### In search of the right share of Ti replaced by Bi: the work function of TiSe2 (sheet)

The aim here is to find the share of Ti replaced by Bi at which TiSe2 (sheet) attains a work function of 5.403 eV, to within 0.020 eV. The answer comes from calculations with r2SCAN+rVV10, run in VASP 6.6.1. Before these calculations, the structures were relaxed with a different method, PBEsol. Within this study, a crystal can be computed at 0, 8.33, 14.29 and 25 % only.

An initial run is made at 8.33 %, and it gives 5.640 eV. The value exceeds the target. Since one point alone gives no direction, a further run follows at 25 %, yielding 5.839 eV.

The change was in the wrong direction, and the next calculation is placed on the other side, at 0 %. The result is 5.413 eV. With this result inside the tolerance, the search is complete after three runs.